# A wanted band gap for SiGe (zinc blende) by adjusting the share of Si replaced by Sn

At which share of Si replaced by Sn does the band gap of SiGe (zinc blende) reach 0.744 eV, within 0.040 eV? Runs with LAK in VASP answer this. Geometries come from a prior relaxation with LDA. The available settings are 0, 25, 50, 75 and 100 %. No other setting can be run.

Starting at 50 %, the result is 0.671 eV. That is too low, and one run does not show which way to go, so a second run follows at 25 %. It gives 0.850 eV. The search ends without a match. The target of 0.744 eV lies between the results for 25 % and 50 %, which are adjacent settings, yet both miss the tolerance. Of the two, 50 % comes closest with 0.671 eV. Linear interpolation puts the target near 40 %.